## Search for the pressure that gives Nb6PbS16 (Amm2) a target volume per atom

The search concerns Nb6PbS16 (Amm2): which pressure gives a volume per atom of 21.20 Å³, within 0.07 Å³? It is carried out with PBEsol in the unnamed plane-wave code. Runs are restricted to the settings 0, 1, 2 and 4 GPa.

At 0 GPa, the first result is 22.00 Å³. So far the result is too high. It is known that pressure lowers the volume per atom. The next setting was therefore 1 GPa, which gave 21.66 Å³.

The last two runs, joined by a straight line, point to about 2.4 GPa. At 2 GPa, the nearest available, 21.22 Å³ is obtained. With this, the target of 21.20 Å³ is matched within the tolerance. The search ends here.